One at a time, 13 crystals of space group R3 are calculated with PBEsol in Quantum ESPRESSO until one has a minimum direct gap of 0.412 eV, within 0.100 eV. The table lists the formation energy of each candidate from earlier calculations.

```
candidate   formation energy (eV/atom)
NaNb2CuO6                      -2.2379
ScAl2GaSe6                     -0.8898
Mg2ZrTiO6                      -3.1144
Li2TaVSe6                      -0.7075
Li2TaVO6                       -2.5496
Mg2SiGeO6                      -2.5365
Y2AlN3                         -1.4607
LiNb2HO6                       -2.2562
Li2TaVS6                       -0.9089
In3BiO6                        -1.4847
Ga3InO6                        -1.8456
ScAl2BiO6                      -2.7138
Mg2TiSnO6                      -2.5663
```

In earlier results for crystals of space group R3, formation energy and minimum direct gap mostly move in opposite directions, a higher formation energy coming with lower values of minimum direct gap. The next candidate is chosen accordingly.

The first result, for Y2AlN3, is 2.471 eV.

The value is too high, so Li2TaVSe6 is tried next for its higher formation energy of -0.7075 eV/atom. It gives 0.389 eV.

This crystal is the one looked for, found after two runs.